For Mg3Zn5O8 (Pm), the biaxial strain in the (001) plane is varied until the mean nearest-neighbour distance comes within 0.0006 Å of 1.9467 Å. All runs use WC in SIESTA. The settings that can be computed are -1, 0, +1 and +2 %.

Starting at -1 % gives a value of 1.9429 Å. A value that is too low calls for a change of setting. It is known that stretching a crystal usually moves its atoms apart. This points to +1 %. With +1 %, the value is 1.9504 Å. A linear estimate from the last two runs puts the target near 0.0 %. The run is made at 0 %, the closest available setting. The result is 1.9467 Å. The search ends here, after three runs. The result is within the tolerance.